**Pressure and the lattice parameter c of HfSnSO2 (P4/mmm)**

At which pressure does the lattice parameter c of HfSnSO2 (P4/mmm) come to 5.10 Å, within 0.01 Å? I used PET-OMat-S calculations in UPET to find out. Only the settings 0, 2, 4 and 6 GPa are open to calculation here.

The first run, at 6 GPa, gives 5.06 Å. So far the value is too low. Since pressure usually shortens the lattice parameters, I moved to 4 GPa, which gives 5.10 Å. This is within the tolerance, so I ended the search here.